### Which of the crystals of space group Cm has the wanted bulk modulus

The aim is to find, among 14 crystals of space group Cm, one with a bulk modulus of 180.7 GPa, within 6.0 GPa. Candidates are calculated one by one with PBEsol in the unnamed code.

Known values of the mean nearest-neighbour distance, from earlier calculations:

<table>
<tr><th>candidate</th><th>mean nearest-neighbour distance (Å)</th></tr>
<tr><td>AlGa3Te2S4</td><td>2.343</td></tr>
<tr><td>Al4AsP3</td><td>2.376</td></tr>
<tr><td>Mg4Te3S</td><td>2.621</td></tr>
<tr><td>TaNbSb2</td><td>2.771</td></tr>
<tr><td>AlGaInN3</td><td>1.942</td></tr>
<tr><td>Al4GaInN6</td><td>1.911</td></tr>
<tr><td>Zn2AlAgSO3</td><td>1.953</td></tr>
<tr><td>AlGa3Sb2As2</td><td>2.505</td></tr>
<tr><td>ZnSnTe2</td><td>2.800</td></tr>
<tr><td>Zn2AlAgS3O</td><td>2.097</td></tr>
<tr><td>ZrHfGe2O8</td><td>1.866</td></tr>
<tr><td>Al5Ga3As4N4</td><td>1.961</td></tr>
<tr><td>La2SiGeO7</td><td>1.813</td></tr>
<tr><td>BaSr3CaO5</td><td>2.459</td></tr>
</table>

Earlier results for crystals of space group Cm suggest that a larger mean nearest-neighbour distance usually comes with a lower bulk modulus. The search uses this.

The first candidate is TaNbSb2, with a bulk modulus of 144.2 GPa. Since the value is too low, AlGa3Sb2As2 is tried next for its smaller mean nearest-neighbour distance of 2.505 Å. It gives 59.6 GPa. AlGa3Sb2As2 breaks the rule of thumb by moving away from the target. The mean nearest-neighbour distance is not the only factor. The search continues from here. Since the value is too low, ZrHfGe2O8 is tried next for its smaller mean nearest-neighbour distance of 1.866 Å. It gives 181.4 GPa. The result lies within the tolerance, so this is the crystal being sought.